A volume per atom of 10.09 Å³, within 0.01 Å³, was sought for TiO2 (rutile) by varying the strain along [001] under uniaxial stress. All runs were performed with Buckingham in LAMMPS 22 Jul 2025. Calculations can be performed only at the following settings: -1.5, -0.75, 0, +0.75 and +1.5 %.

At 0 %, the first calculation yielded 10.12 Å³. Because stretching a crystal usually gives it more volume, a value that is too high indicates on which side the next setting should lie. Accordingly, -1.5 % was tried, with a result of 10.05 Å³. A linear estimate from the last two runs places the target near -0.64 %. The run was made at -0.75 %, the closest setting available, and gave 10.09 Å³. This lies within the tolerance, and the search was ended after three runs.

The calculations described above are collected in the table that follows, in the order in which they were made.

```
strain (%)  volume per atom (Å³)
0                          10.12
-1.5                       10.05
-0.75                      10.09
```